We look for the biaxial strain in the (010) plane at which CrI2 (P2_1) has a band gap of 0.276 eV. A difference of 0.006 eV is allowed. The runs use vdW-DF-C09 in SIESTA. The crystal structures were relaxed beforehand with r2SCAN+D3(BJ). We can only run the calculation at 0, +1.5, +3 and +4.5 %. No other settings are available.

Our first calculation is at 0 %. It yields 0.235 eV. We started at an extreme setting. The value there is too low. This leaves settings on one side only. Next comes +1.5 %, with a result of 0.266 eV. We moved the right way but not far enough. At +3 % we get 0.295 eV. No setting meets the target. The target of 0.276 eV lies between the results for +1.5 % and +3 %, which are neighbours. Neither result is within the tolerance. The closest is +1.5 %, with 0.266 eV. A straight line between the two results reaches 0.276 eV at about +2.0 %.